# Tuning the volume per atom of ZrSnSe4 (P-3m1) through the biaxial strain in the (0001) plane

At which biaxial strain in the (0001) plane does the volume per atom of ZrSnSe4 (P-3m1) come to 24.6 Å³, within 0.1 Å³? This is determined here by calculations with PBE+D3(BJ), carried out in VASP. Runs can be performed at -2.4, -1.2, 0, +1.2 and +2.4 %, and at no settings in between.

We start at 0 %, where the calculation yields 25.0 Å³. At this point the result is too high. It is known that stretching a crystal usually gives it more volume. This points the search toward −1.2 %, where the value is 24.6 Å³. This meets the target of 24.6 Å³ within the tolerance, so the search stops after two runs.